To find which of 12 crystals of three elements has a maximum zone-centre phonon frequency without LO shift of 158.8 cm⁻¹ within 30.0 cm⁻¹, I calculated the maximum zone-centre phonon frequency without LO shift for one candidate at a time with MACE-MPA-0+D3(BJ) in MACE.

Here are the candidates with their mean atomic mass, which is known beforehand.

| candidate | mean atomic mass (u) |
|---|---|
| LiPSe2 (Cm) | 49 |
| TaSbO5 (Pmmm) | 55 |
| AgAsBr4 (C2/m) | 84 |
| Si2CO6 (C2) | 18 |
| W4MoS10 (Cm) | 77 |
| MgSiO3 (C2/m) | 20 |
| InAuI4 (C2/m) | 137 |
| Hf5SeS9 (P3m1) | 84 |
| Hf4SeS7 (P3m1) | 85 |
| In3SbAs2 (Pm) | 103 |
| ScInO3 (R-3) | 42 |
| AlInO3 (C2/m) | 38 |

What helps in picking candidates is that, for crystals of three elements, earlier results mostly pair a higher mean atomic mass with a lower maximum zone-centre phonon frequency without LO shift. I started with MgSiO3, which gives 973.3 cm⁻¹. The result is above the target, so I moved to a crystal with a higher mean atomic mass, namely In3SbAs2 (103 u). That gives 217.2 cm⁻¹. We are above the target, so I chose InAuI4, which has a higher mean atomic mass (137 u). The calculation gives 140.5 cm⁻¹. So this crystal is the one, found after three runs.